We look for the biaxial strain in the (001) plane that gives Hf4CN3 (C2/m) a volume per atom of 12.415 Å³, within 0.050 Å³. Each run is a PBE calculation in VASP. You can run the calculation at -3, -1.5, 0, +1.5 and +3 %, but at no other setting.

First we calculate at 0 %. This gives 11.890 Å³. So far the result is too low. We use a known fact here: stretching a crystal usually gives it more volume. This points to +1.5 %, which gives 12.149 Å³.

We draw a straight line through the last two results. It meets the target at about +3.0 %. We run at +3 %, the closest setting we have, and get 12.418 Å³. We are close enough to 12.415 Å³ now, so we stop. In total we made three runs.